**Finding the biaxial strain in the (0001) plane that gives WSe2 (P6_3/mmc) a chosen in-plane stress**

Our task is to find the biaxial strain in the (0001) plane at which WSe2 (P6_3/mmc) has an in-plane stress of −2.33 GPa, within 0.40 GPa. Calculations with PET-OMat-S+D3(BJ), run in UPET, will answer it. The choice is restricted to -2, -1, +1 and +2 %, since these are the only settings at which a run can be made.

We begin at +1 % and obtain 2.15 GPa. So far the value is too high. Physics gives a clear hint here: more stretching needs more tensile stress. Following that hint, we move to −1 % and obtain −2.30 GPa. The search is finished, since this value is close enough to −2.33 GPa. It took two runs.